Search among crystals of space group Cmmm that contain oxygen for a target formation energy

Which of 10 crystals of space group Cmmm that contain oxygen has a formation energy of -2.392 eV/atom, within 0.050 eV/atom? Formation energy is calculated for one candidate at a time with r2SCAN+D3(BJ)-ATM in the unnamed plane-wave code.

Values of the mean nearest-neighbour distance, known from earlier calculations, are:

```
candidate   mean nearest-neighbour distance (Å)
ZrHfO4                                   2.0888
Ta2O5                                    1.9308
SiGeO4                                   1.8003
Sc2TaNbO8                                1.9914
Ba3Ti2SnO9                               2.1500
HfTiO4                                   1.9830
SrCaTi2O6                                2.0612
SrCaZr2O6                                2.1747
SrCaHf2O6                                2.1614
TiIrO4                                   1.9687
```

Among crystals of space group Cmmm that contain oxygen, a larger mean nearest-neighbour distance has mostly gone with a lower formation energy in earlier results, and the search uses this. First calculated: ZrHfO4, with a formation energy of -3.746 eV/atom. The result falls short of the target. The next choice, SiGeO4, has a smaller mean nearest-neighbour distance of 1.8003 Å and gives -2.370 eV/atom. With -2.370 eV/atom, SiGeO4 meets the target of -2.392 eV/atom after two runs.